The search varies the biaxial strain in the (001) plane until the mean nearest-neighbour distance of ZrHfTi2Si4 (Pm) matches 2.5401 Å within 0.0020 Å, using PBE in VASP. Only the settings -1, -0.5, 0, +0.5 and +1 % are available for this search.

At 0 %, the first calculation gives 2.5435 Å. So far the result is too high, and stretching a crystal usually moves its atoms apart. The next run therefore uses −0.5 % and yields 2.5351 Å. The settings −0.5 % and 0 % are neighbours, and the target of 2.5401 Å lies between their results, but neither result falls within the tolerance. The closest is 0 %, with 2.5435 Å. A straight line between the two results reaches the target at about −0.20 %.